We want to find the biaxial strain in the (0001) plane at which ScAlN2 (R-3m) has a minimum direct gap of 1.51 eV, give or take 0.01 eV. The runs use LDA in Quantum ESPRESSO. Only the following settings are available for runs: -1, 0, +1 and +2 %.

We start at 0 % and get 1.42 eV. We are below the target, but one run does not give us a slope. At −1 %, the next run gives 1.32 eV. A straight line through the last two runs reaches the target at about +0.9 %. The nearest available setting is +1 %, which gives 1.51 eV. This is within the tolerance of the target, so the search stops here.

The runs described above are collected below in the order they were made.

| strain (%) | minimum direct gap (eV) |
|---|---|
| 0 | 1.42 |
| −1 | 1.32 |
| 1 | 1.51 |